The question is at which strain along [100] under uniaxial stress the density of NbCrMo2N4 (P2/m) reaches 8.23 g/cm³, within 0.01 g/cm³. I answered it with PET-OMat-S calculations in UPET. Settings other than 0, +0.75, +1.5 and +2.25 % cannot be run.

I started at +2.25 %, which gives 8.13 g/cm³. The value so far is too low. Since stretching a crystal usually lowers its density, the next run was +1.5 %, which gave 8.16 g/cm³.

From a straight line through the last two points, the target falls at about -0.25 %. At 0 %, the nearest setting, the result is 8.23 g/cm³. This meets the target of 8.23 g/cm³ within the tolerance, and the search stops after three runs.